### Target maximum gap near the Fermi level among boron-doped crystals

Candidates are taken from 10 boron-doped crystals and calculated one by one with VASP at the LDA level, until one has a maximum gap near the Fermi level within 0.1 eV of 3.4 eV. The distance to the site's neighbours of each candidate is known from earlier calculations:

| candidate | crystal structure | defect | mean distance to neighbours (Å) |
|---|---|---|---|
| SnSiO4 | Pc | B-doped, cell of 24 atoms | 1.470 |
| SiO2 | P3_221 | B-doped, cell of 27 atoms | 1.455 |
| Si4SnC5 | R3m | B-doped, cell of 40 atoms | 1.947 |
| SiC | P3m1 | B-doped, cell of 40 atoms | 1.940 |
| Si3Ge3N8 | P-6 | B-doped, cell of 28 atoms | 1.602 |
| La2Si3O9 | P6_3/m | B-doped, cell of 28 atoms | 1.461 |
| GeO2 | P4_2/mnm | B-doped, cell of 24 atoms | 1.962 |
| Si2GeSn3N8 | Pm | B-doped, cell of 28 atoms | 1.780 |
| Si3N4 | P31c | B-doped, cell of 28 atoms | 1.590 |
| SiGeO4 | I4_1md | B-doped, cell of 36 atoms | 1.929 |

The choice of the next candidate follows a trend seen in earlier results for boron-doped crystals: a larger distance to the site's neighbours mostly comes with a smaller maximum gap near the Fermi level. Candidate 1: B-doped Si3N4, result 4.5 eV. Since the value is above the target, B-doped Si2GeSn3N8 is chosen for its larger distance to the site's neighbours (1.780 Å). Result: 1.5 eV. A straight line through the last two results puts the target at a distance to the site's neighbours of about 1.660 Å. Of the candidates left, B-doped Si3Ge3N8 comes nearest, at 1.602 Å, and it gives 3.4 eV. This crystal is the one that was looked for.